Which of the crystals of space group P-6m2 that contain phosphorus comes closest to a target shear modulus

Which of these 10 crystals of space group P-6m2 that contain phosphorus has a shear modulus of 104 GPa, give or take 3 GPa? One candidate at a time, MACE-MPA-0 calculations in MACE answer that.

The table below lists the mean nearest-neighbour distance of each candidate, as known from earlier calculations.

| candidate | mean nearest-neighbour distance (Å) |
|---|---|
| VCo2MoP4 | 2.28 |
| TaNbP2 | 2.52 |
| Ta2P3 | 2.35 |
| Sr2Au2AsP | 2.81 |
| Hf4BiAsP2 | 2.64 |
| Ni2GeP | 2.38 |
| ScCo6AsP3 | 2.28 |
| MgAg6P4 | 2.68 |
| ScNi6AsP3 | 2.32 |
| W2P3 | 2.34 |

Earlier results for crystals of space group P-6m2 that contain phosphorus show that those with a larger mean nearest-neighbour distance mostly have a lower shear modulus, which helps guide the choice.

A first run on Ni2GeP yields 43 GPa.

The value falls short, so the choice falls on VCo2MoP4, which has a smaller mean nearest-neighbour distance of 2.28 Å. It gives 104 GPa.

Close enough: this is the crystal that was wanted.